Among 15 films that contain germanium, we look for one with an ionisation energy of 4.77 eV, within 0.10 eV, calculating the ionisation energy with PBEsol in VASP for one candidate at a time. Each candidate's band gap is already available from earlier calculations, and we list these values here.

```
candidate,crystal structure,film,band gap (eV)
GeTe2O6(010),P2_1/c,10.3 Å,2.5
BaGeO3(001),P2_12_12_1,19.3 Å,3.4
HfGeO4(001),I4_1/a,7.8 Å,3.7
MgGeO3(11-20),R-3,5.0 Å,2.7
Ge3Sn(11-20),R3m,"8.3 Å, H-capped",0.7
GeSn(100),Pmma,"6.5 Å, H-capped",0.9
SiGeO4(001),P2_1,14.1 Å,2.9
SiGe2H(001),–,"10 Å, H-capped, H at the surface",0.9
SiGe(010),Ama2,"11.1 Å, H-capped",1.0
SiGe4Sn(11-20),P3m1,"6.1 Å, H-capped",1.2
Pt2GeCO2(010),Pc,10.8 Å,0.5
Si3Ge2C(11-20),P3m1,3.6 Å,0.5
CaLi2GeO4(100),I-42m,12.8 Å,3.6
GeSnTe2(11-20),R3m,10.7 Å,0.4
GeSnPbC(11-20),P3m1,4.0 Å,0.4
```

Earlier results for films that contain germanium show that those with a larger band gap mostly have a higher ionisation energy, and we use this to guide the choice among them.

1. The first candidate is Ge3Sn(11-20), with an ionisation energy of 4.45 eV.
2. The result falls short of the target, which points to a larger band gap. We therefore take SiGe(010) (1.0 eV) and obtain 4.72 eV.

This is within the tolerance of the target value, so this crystal is the one we were looking for, found after two runs.